Calculations with r2SCAN+D3(BJ), performed in VASP, are used to determine the biaxial strain in the (0001) plane at which Sb2S3 (R-3m) attains a mean nearest-neighbour distance of 2.681 Å, to within 0.002 Å. The set of settings at which calculations were possible is limited to -2.4, -1.2, 0, +1.2 and +2.4 %.

The starting point is 0 %, for which the calculation returns 2.701 Å. Given that the present result is too high, and given that stretching a crystal usually moves its atoms apart, the appropriate next setting is −1.2 %. It gives 2.690 Å.

Drawing a straight line through the two most recent results suggests about −2.2 %. The run is therefore made at −2.4 %, the nearest available setting, and yields 2.680 Å. The target is thus reached within the tolerance, and the search ends here.